At which strain along [010] under uniaxial stress does the uniaxial stress of Hf2TiNbO8 (P2) come to 1.818 GPa, within 0.200 GPa? We determine this with PBEsol in VASP 6.6.1. The available settings are -1.5, -0.75, +0.75 and +1.5 %, and no others.

Our first run uses -0.75 % and returns -0.802 GPa.
The current result is too low. It is known that more stretching needs more tensile stress. The search accordingly steps to +1.5 %, where the value becomes 1.721 GPa.
This is close enough to the target of 1.818 GPa, which ends the search after two runs.